**Screening films with (110) faces for a target ionisation energy**

Calculations with PBEsol in CP2K, one candidate at a time, are used to find which of 9 films with (110) faces has an ionisation energy of 4.0 eV, allowing 0.1 eV.

Each candidate's band gap has been calculated before, and those values are collected below.

| candidate | crystal structure | film | band gap (eV) |
|---|---|---|---|
| TiO2(110) | I4_1/amd | 6.7 Å | 2.175 |
| InAlN2(110) | P4/mmm | 8.8 Å | 0.525 |
| Li3Sb(110) | Fm-3m | 9.2 Å | 0.937 |
| GeS2(110) | I-42d | 13.8 Å | 1.914 |
| TiSnS4(110) | Imma | 12.5 Å | 0.431 |
| YAsO4(110) | I4_1/amd | 7.5 Å | 3.159 |
| Al2AsP(110) | – | 8 Å, P at the surface | 1.123 |
| In2SbAs(110) | – | 9 Å, As at the surface | 0.644 |
| SiGe(110) | zinc blende | 7.9 Å, H-capped | 1.259 |

For films with (110) faces, previous calculations show that those with a larger band gap usually also have a higher ionisation energy, and the search makes use of this trend.

1. The search starts with SiGe(110), which gives 4.6 eV.
2. That is too high, so the next candidate should have a smaller band gap: Li3Sb(110), with 0.937 eV. It gives 4.0 eV.

This is within the tolerance of the target value, so this crystal is the answer.